Looking for the pressure that gives TiSi2 (Fddd) a lattice parameter c of 8.492 Å (within 0.006 Å). Using PBEsol in the unnamed code. The available settings are 0, 2, 4 and 6 GPa. Nothing in between can be run.

At 4 GPa the value is 8.450 Å. The result is too low. From physics, pressure usually shortens the lattice parameters. So the search goes to 0 GPa. It gives 8.505 Å. Between 0 GPa and 4 GPa, then. Ran 2 GPa. Result: 8.477 Å. There is no setting that works. 0 GPa gives a result on one side of 8.492 Å, 2 GPa on the other. Both are outside the tolerance. We keep 0 GPa, with 8.505 Å, as the closest. Between the two, a straight line reaches the target at about 0.9 GPa.